We want the biaxial strain in the (001) plane at which Si2GeN4 (P2_1/m) has a density of 3.940 g/cm³, with a tolerance of 0.007 g/cm³. Each run is a SevenNet-0 calculation in SevenNet. For this question, the set of allowed settings is fixed: -1, 0, +1 and +2 %.

Starting at 0 %, the calculation gives 3.894 g/cm³.

The next run uses -1 % and gives 3.944 g/cm³. This choice follows from two facts: the value so far is too low, and stretching a crystal usually lowers its density.

No further runs are needed, because this value is within the tolerance. In total, the search took two runs.

An interpolation between the runs places exactly 3.940 g/cm³ at about -0.92 %.